Calculations with PBEsol in GPAW are used to find at which biaxial strain in the (001) plane the density of BAs (zinc blende) equals 5.30 g/cm³, within 0.01 g/cm³. Calculations are available only at -2.4, -1.6, -0.8 and 0 %.

At 0 %, the first calculation gives 5.23 g/cm³.

So far the value is too low. It is known that stretching a crystal usually lowers its density, and this points to -0.8 % as the next setting. The calculation there gives 5.29 g/cm³. The target is reached within the tolerance, and the search finishes here.